Selection from crystals that contain barium by density of states near the Fermi level

Which of 15 crystals that contain barium has a density of states near the Fermi level of 0.80 states/eV per atom, within 0.02 states/eV per atom, is examined here with PW91 in SIESTA 5.4.2, the density of states near the Fermi level being calculated for one candidate at a time. The crystal structures had previously been relaxed with PBE.

The mean atomic mass is already known for each candidate and is listed in the following table.

```
candidate   structure  mean atomic mass (u)
BaAlCdSi2        P3m1                 66.58
Ba2LaIrO6       Fm-3m                 70.18
BaPd2As2       I4/mmm                100.00
BaCoCuAs2       I-4m2                 81.93
Ba2TiNbO6      P4/mmm                 51.14
BaCuP        P6_3/mmc                 77.28
Ba2CuS3           P-6                 72.40
BaSrMgReO6      F-43m                 53.15
Ba2TiSnSe6       Pmm2                 91.51
BaSrHfNbO6      F-43m                 59.23
Ba2CuTe3          P-6                120.17
BaHfTi2O6         R32                 50.75
Ba2Pd4Bi3P       P4mm                135.83
Ba2Pd4Sb3P       P4mm                109.66
Ba2CuSe3          P-6                 95.85
```

For crystals that contain barium, it is known from earlier results that the density of states near the Fermi level is mostly higher where the mean atomic mass is higher. This relation served as a guide in the search.

Calculation of Ba2CuS3 as the first candidate yields 0.68 states/eV per atom. The result lies below the target. Accordingly, BaCoCuAs2, whose mean atomic mass of 81.93 u is higher, is calculated next and gives 0.81 states/eV per atom. The target of 0.80 states/eV per atom is reached within the tolerance, and the search was completed after two runs with this crystal.